**Locating a target mean nearest-neighbour distance among crystals of three elements**

Among 14 crystals of three elements, one with a mean nearest-neighbour distance of 2.1362 Å, within 0.0400 Å, is sought. Candidates are calculated one at a time with PET-OMAD-S in UPET 0.3.1.

Already known for each candidate is the mean atomic mass, listed as follows.

```
candidate           mean atomic mass (u)
In2AsP (P-4m2)                      83.9
Zr2SeN2 (P6_3/mmc)                  57.9
ScInN2 (I-42d)                      46.9
LaRu4Sb12 (Im-3)                   117.9
TiNbH4 (P4/mmm)                     24.1
BaBC7 (Amm2)                        25.8
CsGeCl3 (R3m)                       62.4
VW3Si8 (P2/m)                       68.9
Tl2BrCl (Imma)                     131.0
Ba2ZnN2 (I4/mmm)                    73.6
YPd2Sn (Heusler)                   105.1
AlGaNi2 (Heusler)                   53.5
AlGa3Sb4 (Amm2)                     90.4
Si7GeSn4 (Pm)                       62.0
```

For crystals of three elements, earlier results show that a higher mean atomic mass mostly goes with a larger mean nearest-neighbour distance, and this guides the choice.

Starting with Si7GeSn4, the result is 2.4305 Å. Since the result lies above the target, the next candidate should have a lower mean atomic mass. The choice is ScInN2 (46.9 u), giving 2.1080 Å. This crystal matches the target, and the search ends here.